One candidate at a time, LDA calculations in CP2K give the mean nearest-neighbour distance of 11 crystals of four elements, until one reaches 3.04 Å within 0.04 Å. Each candidate's mean atomic mass is available in advance and appears in the table below.

| candidate | structure | mean atomic mass (u) |
|---|---|---|
| Y2Al2GaN5 | R3m | 37 |
| InBi2SbTe6 | Cm | 142 |
| In4PClO4 | C2/m | 59 |
| ZnAlGaSe4 | I-4 | 68 |
| AgBiSbI | R3m | 141 |
| AlInBSb3 | Cc | 86 |
| YScIn2N4 | P1 | 52 |
| Al2Ga2Sb3P | Amm2 | 74 |
| Al2In2BN5 | R3m | 36 |
| Bi4BrNO4 | C2/m | 99 |
| Al3Ga3As2N4 | P3m1 | 41 |

In crystals of four elements, the mean nearest-neighbour distance is mostly larger when the mean atomic mass is higher, as earlier results show. The search uses this trend to pick candidates. The first candidate is Y2Al2GaN5, with a mean nearest-neighbour distance of 1.96 Å. To raise the result, the search moves to a higher mean atomic mass, choosing InBi2SbTe6 (142 u). Its result is 3.02 Å. The result is close enough to the target, and the search stops at this crystal.